Search for a target change in volume per atom among lead-doped crystals that contain molybdenum

The change in volume per atom of 12 lead-doped crystals that contain molybdenum is calculated one candidate at a time, with PBE in VASP 6.6.1, until one comes within 0.080 % of 2.634 %. The distance to the site's neighbours of each candidate, known from earlier calculations, is listed in the following table.

```json
[
  {"candidate": "Mo", "crystal structure": "bcc", "defect": "Pb-doped, cell of 32 atoms", "mean distance to neighbours (Å)": 2.85},
  {"candidate": "PtIrMo6", "crystal structure": "Pm-3", "defect": "Pb-doped, cell of 32 atoms", "mean distance to neighbours (Å)": 2.87},
  {"candidate": "Al10WMo", "crystal structure": "P312", "defect": "Pb-doped, cell of 36 atoms", "mean distance to neighbours (Å)": 2.91},
  {"candidate": "ScTaMo4", "crystal structure": "F-43m", "defect": "Pb-doped, cell of 24 atoms", "mean distance to neighbours (Å)": 3.19},
  {"candidate": "TiTaMo6", "crystal structure": "P4/mmm", "defect": "Pb-doped, cell of 32 atoms", "mean distance to neighbours (Å)": 2.83},
  {"candidate": "FePt2MoSn2", "crystal structure": "R3m", "defect": "Pb-doped, cell of 24 atoms", "mean distance to neighbours (Å)": 3.00},
  {"candidate": "Mo3Sb7", "crystal structure": "Im-3m", "defect": "Pb-doped, cell of 40 atoms", "mean distance to neighbours (Å)": 3.04},
  {"candidate": "WMoSi3Ge", "crystal structure": "P4mm", "defect": "Pb-doped, cell of 24 atoms", "mean distance to neighbours (Å)": 2.80},
  {"candidate": "Ta2WMoN4", "crystal structure": "P-6m2", "defect": "Pb-doped, cell of 32 atoms", "mean distance to neighbours (Å)": 2.39},
  {"candidate": "MoSiGe", "crystal structure": "I4mm", "defect": "Pb-doped, cell of 27 atoms", "mean distance to neighbours (Å)": 2.79},
  {"candidate": "NbMoN2", "crystal structure": "P6_3/mmc", "defect": "Pb-doped, cell of 32 atoms", "mean distance to neighbours (Å)": 2.50},
  {"candidate": "TaWMoN3", "crystal structure": "R3", "defect": "Pb-doped, +0.75% biaxial strain in the (0001) plane, cell of 24 atoms", "mean distance to neighbours (Å)": 2.46}
]
```

In selecting candidates, use was made of the observation that lead-doped crystals that contain molybdenum with a larger distance to the site's neighbours mostly have a smaller change in volume per atom, according to earlier results.

Pb-doped ScTaMo4 is calculated first and gives 1.131 %. This result is too low, so a crystal with a smaller distance to the site's neighbours is taken next: Pb-doped Al10WMo, with 2.91 Å. It gives 2.603 %. Its value lies within the tolerance, and it is thus the crystal sought.